The aim is to find the pressure that brings the band gap of Al2InP3 (P3m1) to 1.173 eV, to within 0.010 eV. Each run is a calculation with PBEsol in FLEUR. The calculations start from structures that had already been relaxed with PBE. Calculations are available only at 0, 2, 4, 6 and 8 GPa.

At 4 GPa, the first calculation gives 1.074 eV. That is too low. To find out which way the value moves, a second run is made at 0 GPa, and it gives 1.217 eV. Drawing a straight line through the last two results puts the target near 1.2 GPa. The run is made at 2 GPa, the nearest available setting, and gives 1.143 eV. No available setting meets the target of 1.173 eV. Its value lies between the results for the neighbouring settings 0 GPa and 2 GPa, but both miss the tolerance. The nearest is 2 GPa, at 1.143 eV, and a linear interpolation places the target at about 1.2 GPa.

The following table gives every run mentioned above, listed in the order they were made.

```
pressure (GPa)  band gap (eV)
4                       1.074
0                       1.217
2                       1.143
```